Reaching a target mean nearest-neighbour distance in Hf2SiGeO8 (I-4) by varying the biaxial strain in the (110) plane

The task is to find the biaxial strain in the (110) plane that brings the mean nearest-neighbour distance of Hf2SiGeO8 (I-4) to 1.8019 Å, within 0.0004 Å. Each run is a MACE-MPA-0 calculation in MACE 0.3.16. Runs are available only at -2.4, -1.2, 0, +1.2 and +2.4 %.

The first run, at 0 %, gives 1.8005 Å.

At this point the value is too low. A known fact helps here: stretching a crystal usually moves its atoms apart. It points the search toward +2.4 %. The value for +2.4 % is 1.8020 Å.

This meets the target within the tolerance. The search took two runs.